# A screen of crystals of two elements by maximum zone-centre phonon frequency without LO shift

Among 13 crystals of two elements, the question is which has a maximum zone-centre phonon frequency without LO shift of 220.8 cm⁻¹, within 10.0 cm⁻¹. To answer it, candidates are calculated in turn with SevenNet-0 in SevenNet 0.13.0. The mean atomic mass of each candidate is already known and is listed in the table below.

```
candidate             mean atomic mass (u)
Nb2Mn (P-3m1)                        80.25
Al4Cd (R-3m)                         44.07
Pd2Si (antifluorite)                 80.31
HfO2 (I4_1/amd)                      70.16
CuIr (P-3m1)                        127.88
TaAl12 (Im-3)                        38.83
TaCo2 (cubic Laves)                  99.61
TiTa (Cmmm)                         114.41
V3Sb7 (Im-3m)                       100.51
V3Cr5 (P4/mmm)                       51.60
CoW (WC type)                       121.39
Mg3P2 (P-3m1)                        26.97
Ni2Mo (P6_3/mmc)                     71.11
```

Earlier data on crystals of two elements show a tendency that helps here. Those with a higher mean atomic mass mostly have a lower maximum zone-centre phonon frequency without LO shift, and the next candidate is chosen accordingly.

We begin with TaAl12. Its maximum zone-centre phonon frequency without LO shift comes out as 295.6 cm⁻¹. That is too high, so the next candidate has a higher mean atomic mass: HfO2, with 70.16 u. It gives 603.8 cm⁻¹. With HfO2 the value moved away from the target. The mean atomic mass is a useful guide but not a complete one, so we continue. Since the result lies above the target, we turn to a crystal with a higher mean atomic mass. This is CuIr, at 127.88 u, and it gives 193.0 cm⁻¹. Joining the last two results by a straight line, the target falls at a mean atomic mass of roughly 123.97 u. Among those left, CoW with 121.39 u is nearest, and its result is 220.6 cm⁻¹. This crystal is the one that was looked for, so the search ends here.